Goal: a volume per atom of 11.621 Å³ (within 0.010 Å³) for Ta2NbCo12W (I4/mmm), reached by changing the biaxial strain in the (001) plane. Calculations were done with PBEsol in VASP. Runs were only possible at -0.8, 0, +0.8 and +1.6 %.

Starting at 0 %, we obtained 11.430 Å³. Because stretching a crystal usually gives it more volume and the last result was too low, the next setting followed directly: +0.8 %. Its run gave 11.528 Å³.

Following a straight line through the last two points, the target should be reached near +1.56 %. We used +1.6 %, the nearest available setting, and obtained 11.624 Å³. The value was within the tolerance, so we stopped after three runs.